Finding the biaxial strain in the (001) plane at which Al2GaAs3 (Imm2) reaches a target band gap

The question here is at which biaxial strain in the (001) plane the band gap of Al2GaAs3 (Imm2) reaches 1.251 eV, within 0.020 eV. Calculations with PBE+D3(BJ) in VASP are used to answer it. The crystal structures had been relaxed beforehand with PBEsol. Only the settings 0, +1, +2 and +3 % were available for the runs.

The first run, at 0 %, gives 1.395 eV. A value that is too high at an end of the range leaves just one direction to go. So the search moves to +1 %. This run gives 1.261 eV. Since this result is close enough to the target of 1.251 eV, the search ends.